### Crystals that contain thallium and the search for a wanted mean nearest-neighbour distance

We look among 11 crystals that contain thallium for one whose mean nearest-neighbour distance equals 2.496 Å to within 0.040 Å. Each candidate in turn receives a MACE-MPA-0 calculation in MACE. The following table lists the mean atomic mass of each candidate, which is known beforehand.

| candidate | mean atomic mass (u) |
|---|---|
| VTl3SeS3 (R3m) | 104.90 |
| KTlO (C2/m) | 86.49 |
| NaTl (CsCl type) | 113.69 |
| ZnTl2SnS4 (C2/m) | 90.14 |
| LiPrTl2 (R-3m) | 139.15 |
| ScZnTlC2 (P-4m2) | 67.75 |
| Tl3AsSe3 (R3m) | 132.14 |
| RbYb2TlSe2S2 (R3m) | 107.25 |
| In3TlBi3Sb (Amm2) | 162.19 |
| VTl3Se4 (I-43m) | 122.50 |
| MgTlH3 (cubic perovskite) | 46.34 |

For crystals that contain thallium, previous results indicate that mean atomic mass and mean nearest-neighbour distance mostly rise together, so that a higher mean atomic mass points to a larger mean nearest-neighbour distance. This serves as a guide in the search. For ZnTl2SnS4, our first candidate, the calculation yields 2.689 Å. Since the result exceeds the target, the next candidate has a lower mean atomic mass. We take ScZnTlC2 (67.75 u) and find 2.296 Å. A straight line through the last two results puts the target at a mean atomic mass of about 79.14 u. Among the remaining candidates, KTlO comes nearest (86.49 u), and it gives 2.487 Å. The result meets the target of 2.496 Å, so this crystal is the one sought.